This section finds the strain along [110] under uniaxial stress at which the minimum direct gap of K2SnCl6 (Fm-3m) comes to 1.88 eV, within 0.01 eV, using calculations with PBEsol in SIESTA 5.4.2. Calculations are available only at -2.25, -1.5, -0.75 and 0 %.

At 0 %, the first calculation gives 1.91 eV. The search began at the end of the range of settings, where the result came out too high. This leaves settings on one side only. With -1.5 % the calculation gives 1.85 eV. A linear estimate from the two latest runs gives about -0.75 %. Running at -0.75 %, the closest available setting, yields 1.88 eV. With 1.88 eV at -0.75 %, the target is met. The search needed three runs.